The task is to find, among 12 films that contain silicon, one with a work function of 4.72 eV ± 0.04 eV. Candidates are calculated one after another with PBEsol in VASP 6.6.1.

Before the search starts, the mean nearest-neighbour distance of the candidates is already available from earlier calculations. The values are collected here.

| candidate | crystal structure | film | mean nearest-neighbour distance (Å) |
|---|---|---|---|
| OsSi(001) | P2_13 | 7.1 Å | 2.39 |
| TiVSi2(010) | Cmmm | 6.3 Å | 2.51 |
| Hf2PtSi3(001) | – | 8 Å, Pt at the surface | 2.50 |
| ZrSi(110) | – | 10 Å, Si at the surface | 2.67 |
| CoRuSi2(110) | P4/mmm | 6.1 Å | 2.38 |
| NbWSi4(100) | Cmmm | 9.1 Å | 2.58 |
| TiTaCo2Si2(100) | Pmn2_1 | 7.3 Å | 2.33 |
| TiPtSi2(100) | Pmn2_1 | 4.0 Å | 2.44 |
| IrRuSi4(11-20) | R-3m | 7.6 Å | 2.40 |
| GdNiSi(100) | P4/nmm | 10.1 Å | 2.46 |
| HfTiSi2(11-20) | R-3m | 3.8 Å | 2.51 |
| WSiC2(11-20) | R3m | 9.3 Å | 1.90 |

Earlier results for films that contain silicon show that those with a larger mean nearest-neighbour distance mostly have a smaller work function. This guides the choice of the next candidate.

ZrSi(110) is calculated first, and its work function is 4.41 eV. The value is too low, so the search turns to a smaller mean nearest-neighbour distance: NbWSi4(100), at 2.58 Å, gives 4.24 eV. With NbWSi4(100) the value moved away from the target, contrary to the rule of thumb. The mean nearest-neighbour distance evidently does not decide everything, and the search goes on. Because the last result falls short of the target, OsSi(001) is taken next for its smaller mean nearest-neighbour distance of 2.39 Å. Its result is 4.93 eV. The straight line through the two latest results reaches the target at a mean nearest-neighbour distance near 2.45 Å, so GdNiSi(100), at 2.46 Å the nearest remaining choice, is calculated next. It gives 3.29 eV. A linear estimate from the last two results places the target near a mean nearest-neighbour distance of 2.40 Å. The closest remaining candidate is IrRuSi4(11-20), with 2.40 Å, which yields 4.89 eV. From the last two points, a straight line suggests a mean nearest-neighbour distance of about 2.41 Å. Among those left, TiPtSi2(100) is closest at 2.44 Å. Its result is 4.68 eV. That is within the tolerance, so this is the crystal the search was meant to find.